### Surface energy of WN (WC type) tuned by thickness of a film with (11-20) faces

Aim of this series: the thickness of a film with (11-20) faces giving WN (WC type) a surface energy of 2.225 J/m² within 0.007 J/m², found from runs with MACE-MPA-0 in MACE. The runs were limited to 5.7, 7.2, 8.6 and 10 Å. No other settings were possible.

A first calculation at 5.7 Å gave 2.110 J/m².

The result of the first run, made at an end of the range of settings, was too low. That left only the settings on one side. 8.6 Å was tried next and gave 2.225 J/m². The search ended here, since the result was inside the tolerance. Total: two runs.